For AlAgTe2 (I-42d), the biaxial strain in the (110) plane giving a mean nearest-neighbour distance of 2.679 Å, within 0.001 Å, was sought. The runs used AM05 in VASP 6.6.1. Runs were available for -1.6, -0.8, 0, +0.8 and +1.6 %, and only for these.

The first run, at +0.8 %, gave 2.674 Å. The result up to this point was too low, and stretching a crystal usually moves its atoms apart. The search accordingly moved to +1.6 %, where the value was 2.679 Å. This lay close enough to 2.679 Å, and the search was ended after two runs.